The biaxial strain in the (0001) plane is sought at which the minimum direct gap of GeBi2Te4 (R-3m) comes to 0.611 eV, to within 0.009 eV. Runs use PBE with FLEUR. Structures used here come from an earlier relaxation with rVV10. The entries for this crystal cover -3, -2, -1 and 0 % and no other settings.

The search begins at −2 % with a result of 0.668 eV. Above target, direction unknown: a run at −3 % gives 0.731 eV. A linear estimate through the last two points gives about −1.1 %, so the next run is at −1 %. It yields 0.607 eV. This is within the tolerance of the target, and the search ends after three runs.